## Looking through carbon-doped crystals for a given maximum gap near the Fermi level

Here 12 carbon-doped crystals are checked one at a time for a maximum gap near the Fermi level of 1.33 eV, to within 0.06 eV, using PBE in Quantum ESPRESSO. Earlier calculations give the distance to the site's neighbours for each candidate:

```
candidate  crystal structure                            defect  mean distance to neighbours (Å)
AlGa4InN6               P3m1         C-doped, cell of 48 atoms                             1.98
Hf3Si3N8                  R3         C-doped, cell of 28 atoms                             1.92
ScAl2InN4                 Pm         C-doped, cell of 32 atoms                             2.10
Si2N2O                Cmc2_1         C-doped, cell of 30 atoms                             1.82
Al5SbAs4                 R3m         C-doped, cell of 30 atoms                             2.03
Ca2NCl                 P-3m1         C-doped, cell of 36 atoms                             2.52
Sc3InN4                 Fmmm         C-doped, cell of 32 atoms                             2.29
SiGe5N8                   Pm         C-doped, cell of 28 atoms                             1.90
AlBN2                      –  C-doped, sheet, cell of 32 atoms                             1.64
Ga3AlN4                 P3m1         C-doped, cell of 32 atoms                             1.98
AlAs             zinc blende         C-doped, cell of 32 atoms                             2.01
SiGeN2O                   Cm         C-doped, cell of 30 atoms                             1.87
```

The choice is guided by earlier results for carbon-doped crystals. There, crystals with a larger distance to the site's neighbours mostly had a smaller maximum gap near the Fermi level.

1. The search opens with C-doped Al5SbAs4, whose maximum gap near the Fermi level is 0.70 eV.
2. The result is too low. We move to C-doped Si2N2O, whose distance to the site's neighbours is smaller at 1.82 Å, and get 3.40 eV.
3. The result is too high. We move to C-doped AlAs, whose distance to the site's neighbours is larger at 2.01 Å, and get 1.29 eV.

So the answer is C-doped AlAs, with 1.29 eV against a target of 1.33 eV.